Which of 16 crystals that contain iron has an elastic constant C11 of 285 GPa, within 7 GPa? The elastic constant C11 is calculated with MACE-MPA-0 in MACE, one candidate at a time. The table lists the volume per atom of each candidate, taken from earlier calculations.

| candidate | structure | volume per atom (Å³) |
|---|---|---|
| FeCoPt2 | Heusler | 14.1 |
| Al2FeCo4W | R-3m | 12.1 |
| FeNiAu2 | P4/mmm | 14.9 |
| Fe3Sn | Fm-3m | 13.7 |
| AlFeO3 | R32 | 9.7 |
| Fe2Co2Pd | R3m | 12.6 |
| GaFe3C | Pm-3m | 10.8 |
| Fe5Co2Pd3 | P4/mmm | 13.1 |
| CaTaFe4 | F-43m | 14.6 |
| FeCo2Pd2 | I4/mmm | 13.2 |
| MgFeCo2 | P4/mmm | 12.7 |
| LaScFeBiO6 | R3 | 13.4 |
| Mn2Fe5 | R-3m | 10.9 |
| Fe8Co7Ni | P4/mmm | 11.7 |
| YFeBC | P4mm | 12.2 |
| Zr2FePt3 | R-3m | 17.1 |

For crystals that contain iron, earlier results indicate that the elastic constant C11 is mostly lower where the volume per atom is larger. This serves as a guide. LaScFeBiO6 is calculated first and gives an elastic constant C11 of 240 GPa. This is too low, so a crystal with a smaller volume per atom is next: YFeBC, with 12.2 Å³. It gives 244 GPa. The result falls short of the target. The next candidate should have a smaller volume per atom, and Mn2Fe5, at 10.9 Å³, is chosen. It yields 216 GPa. The rule of thumb fails for Mn2Fe5, whose result moved away from the target. The volume per atom is therefore only a partial guide, and the search continues. To raise the value, a candidate with a smaller volume per atom is taken: AlFeO3, at 9.7 Å³. The result is 283 GPa. This crystal is the one sought, and the search ends.